For Mg2ZnO3 (P-3m1), the biaxial strain in the (0001) plane is varied until the band gap reaches 3.57 eV, within 0.02 eV. Each value comes from r2SCAN in VASP 6.6.1. Settings available for runs: -2.4, -1.2, 0, +1.2 and +2.4 %. Intermediate values are not covered.

The first run, at 0 %, gives 3.77 eV. That is too high, and one run does not show which way to go, so a second run is made at +2.4 %. It gives 3.58 eV. With this result inside the tolerance, the search is complete.